The task is to find which of 12 single layers has an ionisation energy of 5.64 eV, within 0.10 eV. The ionisation energy is calculated one candidate at a time with PBE0@PBE in GPAW 26.7.0. For the crystal structures, a relaxation with another method, PBEsol, was done first.

We already have the band gap of each candidate from previous calculations. They are:

| candidate | band gap (eV) |
|---|---|
| PbTe | 2.240 |
| TaSeSI2 | 2.850 |
| Al6Se5S | 3.441 |
| PbO | 4.477 |
| PbSe | 2.379 |
| CaHI | 5.785 |
| CaHBr | 6.231 |
| GeSn2S3 | 2.665 |
| PtSnSe3S | 2.161 |
| PbS | 2.734 |
| AlBSb2 | 1.966 |
| BiSbS3 | 2.473 |

The choice is guided by earlier results for single layers: in those, a larger band gap mostly came with a higher ionisation energy.

The search begins with Al6Se5S. Its ionisation energy is 6.80 eV.

This is more than the target, which points toward a smaller band gap. AlBSb2, with 1.966 eV, gives 5.39 eV.

The last two results, joined by a straight line, reach the target at a band gap near 2.228 eV. PbTe is the nearest remaining candidate, at 2.240 eV, and comes out at 5.03 eV.

The rule of thumb did not hold for PbTe, whose value moved away from the target. The band gap is only part of the picture, and the search goes on. Since the value falls short, the next candidate is TaSeSI2, whose band gap of 2.850 eV is larger. The result is 5.70 eV.

This crystal is the answer, since its result is within the tolerance of the target.